At which strain along [111] under uniaxial stress does the minimum direct gap of Be2C (antifluorite) reach 4.895 eV, within 0.009 eV? I answered this with HSE06@PBE calculations in GPAW 26.7.0. The crystal structures were relaxed with r2SCAN before these calculations. I have -2.25, -1.5, -0.75 and 0 % to choose from when setting up runs, and nothing in between.

I started at 0 %, which gives 5.084 eV. Since the starting setting was already an extreme one and the result was too high, I could only move in one direction. The next run, with -0.75 %, gives 5.024 eV.

By a straight line through the two latest results the target lies at about -2.36 %. At -2.25 %, the closest available, I get 4.896 eV. The target of 4.895 eV is met within the tolerance, and the search stops.

All runs mentioned so far, in the order I made them:

```
strain (%)  minimum direct gap (eV)
0                             5.084
-0.75                         5.024
-2.25                         4.896
```